Goal: a Debye temperature of 309 K, within 10 K, among 13 crystals of three elements. Candidates are calculated singly with MACE-MPA-0 in MACE.

From earlier calculations, the candidates have the following mean nearest-neighbour distances:

```
candidate  structure  mean nearest-neighbour distance (Å)
Hg3Te2Se        P3m1                               2.8019
MgZn3O4        Pm-3m                               2.1601
Hf3C2N         P-3m1                               2.2801
SnPb3O6          R-3                               2.2111
NbCu6Mo       P4/mmm                               2.5777
SiSn3O8          R-3                               1.9166
PrMg2Cd      Heusler                               3.1515
GaBP2           P3m1                               2.0837
Al2GaCo3      P4/mmm                               2.4751
NiPd5Si3        Amm2                               2.4360
Si3GeSn2        F222                               2.6649
Zn6CdO7         Imm2                               2.0191
LuMgZn2      Heusler                               2.9308
```

Among crystals of three elements, a larger mean nearest-neighbour distance mostly goes with a lower Debye temperature, as earlier results show. The search uses this to pick candidates.

Starting with LuMgZn2, the Debye temperature comes out as 283 K.

The value falls short of the target. A crystal with a smaller mean nearest-neighbour distance is next, Hg3Te2Se with 2.8019 Å, and it gives 141 K.

The rule of thumb fails for Hg3Te2Se, whose result moved away from the target. The mean nearest-neighbour distance is therefore not the only thing that counts. To bring the value up toward the target, NiPd5Si3 was taken next for its smaller mean nearest-neighbour distance of 2.4360 Å. The result was 295 K.

The result is too low. With a smaller mean nearest-neighbour distance of 2.2111 Å, SnPb3O6 is next and gives 309 K.

This is the crystal sought. It was found after four runs.